Crystals of space group C2/m with a prescribed longitudinal speed of sound

Task: find, among 15 crystals of space group C2/m, a crystal whose longitudinal speed of sound is 4.790 km/s (tolerance 0.200 km/s). Method: PET-OMat-S, program: UPET 0.3.1, one candidate per run. For each candidate, the mean atomic mass is already available:

<table>
<tr><th>candidate</th><th>mean atomic mass (u)</th></tr>
<tr><td>AlNi2Cu3O6</td><td>35.92</td></tr>
<tr><td>Sc3AlInN5</td><td>34.67</td></tr>
<tr><td>Co4Ir</td><td>85.59</td></tr>
<tr><td>Zr2HfCrN4</td><td>58.62</td></tr>
<tr><td>Al2CoRh</td><td>53.95</td></tr>
<tr><td>Ni3Cu5Pt2</td><td>88.40</td></tr>
<tr><td>Cd5PbS6</td><td>80.13</td></tr>
<tr><td>HfTi3C4</td><td>46.27</td></tr>
<tr><td>TaMo3N2</td><td>82.80</td></tr>
<tr><td>Ti5VC6</td><td>30.20</td></tr>
<tr><td>Al3Rh2Ir</td><td>79.83</td></tr>
<tr><td>Ag2GePbS4</td><td>77.98</td></tr>
<tr><td>Co3RuSi8</td><td>41.88</td></tr>
<tr><td>Na2LiBi3S6</td><td>72.68</td></tr>
<tr><td>CoCu2</td><td>62.01</td></tr>
</table>

Among crystals of space group C2/m, a higher mean atomic mass has mostly gone with a lower longitudinal speed of sound in earlier results. The search uses this as a guide.

The search begins with HfTi3C4, which gives 7.954 km/s. Too high. Next is a crystal with a higher mean atomic mass, namely TaMo3N2 (82.80 u), which gives 6.137 km/s. The value is above the target. The next candidate, Ni3Cu5Pt2, has a higher mean atomic mass of 88.40 u and yields 4.828 km/s. The result is within the tolerance, so this is the crystal that was looked for.